## Finding the shear strain between [001] and [110] at which Ca3SnO (Pm-3m) reaches the wanted mean nearest-neighbour distance

The task is to find the shear strain between [001] and [110] at which Ca3SnO (Pm-3m) has a mean nearest-neighbour distance of 2.5843 Å, within 0.0004 Å. I use PBEsol calculations in Quantum ESPRESSO for it. I can run the calculations at 0, +1.2, +2.4 and +3.6 % and at no other settings.

Starting at +1.2 %, I get a value of 2.5812 Å.

Too low so far, and one point does not show which way to move. A second run at 0 % gives 2.5842 Å.

It falls within the tolerance, which ends the search after two runs.